The question here is at which biaxial strain in the (001) plane the mean nearest-neighbour distance of C (diamond) comes within 0.001 Å of 1.540 Å. I answered it with Tersoff calculations in LAMMPS. Calculations are possible at -0.5, 0, +0.5 and +1 % only, and at no other setting.

My first run was at +0.5 %, and the result is 1.549 Å.

The current value is too high. From physics, stretching a crystal usually moves its atoms apart. The next setting is therefore -0.5 %, and there the value is 1.539 Å. That result lies close enough to the target of 1.540 Å, and the search stops after two runs.